The electron affinity of 10 films with (010) faces is calculated one by one with PBEsol in GPAW 26.7.0 with local orbitals until one comes within 0.10 eV of 3.57 eV. The calculations start from structures that had been relaxed beforehand with r2SCAN. For each candidate, the band gap is already known from earlier calculations and is given below.

| candidate | crystal structure | film | band gap (eV) |
|---|---|---|---|
| ScOF(010) | P2_1/c | 5.1 Å | 2.78 |
| HfTiS4(010) | Cmmm | 8.4 Å | 0.27 |
| Ge6TeSe5(010) | Cm | 17.8 Å | 0.63 |
| Cd3SeS2(010) | Imm2 | 12.6 Å | 1.23 |
| Zn5Te4Se(010) | Cm | 6.4 Å | 1.71 |
| PbTe(010) | NiAs type | 15.5 Å | 0.40 |
| ZnCd2Te2Se(010) | Imm2 | 6.6 Å | 1.17 |
| Ge2BiSbTe5(010) | Cm | 9.1 Å | 0.16 |
| CaH2(010) | Pnma | 3.6 Å | 3.43 |
| In4AsP3(010) | Cm | 6.3 Å | 1.24 |

Since earlier results for films with (010) faces show that those with a larger band gap mostly have a smaller electron affinity, the band gap of each candidate offered a guide to where its electron affinity would lie. The first candidate is Ge2BiSbTe5(010), and its electron affinity comes out as 4.35 eV. With the value too high, a candidate with a larger band gap follows. Ge6TeSe5(010), whose band gap is 0.63 eV, gives 4.15 eV. According to a straight line through the last two results, a band gap of about 1.99 eV should meet the target. The closest of the remaining crystals is Zn5Te4Se(010), with 1.71 eV, which gives 3.62 eV. The crystal therefore meets the condition, and no further candidates need to be checked.